Which of 12 crystals of space group I-4m2 that contain tellurium has a formation energy of -0.856 eV/atom, within 0.040 eV/atom? Candidates are calculated one by one with SevenNet-0 in SevenNet.

Candidates and their mean nearest-neighbour distance, from earlier calculations:

| candidate | mean nearest-neighbour distance (Å) |
|---|---|
| GeSb2Te2Se2 | 2.897 |
| PbBi2Te4 | 3.143 |
| Sc2GeTe2S2 | 2.713 |
| GeSb2Te4 | 3.028 |
| GeBiSbTe4 | 3.041 |
| Y2TeSe2 | 2.828 |
| Cd5TeSe2S2 | 2.648 |
| Mg3Te2Se | 2.714 |
| GeBi2Te4 | 3.075 |
| Sc2GeTe4 | 2.910 |
| Bi2TeSe2 | 2.905 |
| PbSb2Te4 | 3.073 |

Earlier results for crystals of space group I-4m2 that contain tellurium show that a larger mean nearest-neighbour distance mostly goes with a higher formation energy. This guides the choice.

First up: Y2TeSe2. Result: -1.535 eV/atom.

Too low. A crystal with a larger mean nearest-neighbour distance comes next: GeBiSbTe4, at 3.041 Å. It gives -0.078 eV/atom.

The last two points suggest, on a straight line, a mean nearest-neighbour distance of about 2.927 Å. With 2.910 Å, Sc2GeTe4 is the closest remaining choice, giving -0.853 eV/atom.

The search ends here, after three runs. This crystal is the one sought.